The band gap of Na2SeO (P-6m2) depends on the pressure. Using PBE in VASP, we search for the setting that brings it to 0.279 eV, within 0.007 eV. The setup permits calculations at 0, 2.5, 5 and 10 GPa, and no other values can be chosen.

The run at 0 GPa serves as a starting point and gives 0.348 eV. An initial value above the target, obtained at the limit of the range, left settings on only one side to try. Next was 2.5 GPa: 0.324 eV. According to a straight line through the last two points, the target lies at roughly 7.2 GPa. At 5 GPa, the nearest available setting, the value is 0.282 eV. The result falls within the tolerance, and the search stops after three runs.